**Screening crystals of space group P-42m that contain nitrogen by minimum optical phonon frequency**

Which of 9 crystals of space group P-42m that contain nitrogen has a minimum optical phonon frequency of 136.63 cm⁻¹, within 3.00 cm⁻¹? We calculated the minimum optical phonon frequency for one candidate at a time with PBEsol in Quantum ESPRESSO 7.5. The table gives the bulk modulus of each candidate, taken from earlier calculations.

| candidate | bulk modulus (GPa) |
|---|---|
| B4AsPN2 | 219 |
| YAl2GaN4 | 164 |
| AlGa2BN4 | 227 |
| YGa2InN4 | 148 |
| ScAl2InN4 | 168 |
| YAlGa2N4 | 163 |
| YAl2InN4 | 156 |
| ScAl2GaN4 | 181 |
| ScAlGa2N4 | 175 |

Among earlier results for crystals of space group P-42m that contain nitrogen, those with a higher bulk modulus mostly have a higher minimum optical phonon frequency, which guides the choice here. The first candidate is ScAl2GaN4, with a minimum optical phonon frequency of 206.36 cm⁻¹. The value is too high, so the next candidate, YGa2InN4, has a lower bulk modulus (148 GPa). It yields 128.07 cm⁻¹. A straight line through the last two results puts the target at a bulk modulus of about 152 GPa. Of those left, YAl2InN4 comes nearest (156 GPa), and it gives 135.02 cm⁻¹. So YAl2InN4 is the answer, at 135.02 cm⁻¹, found in three runs.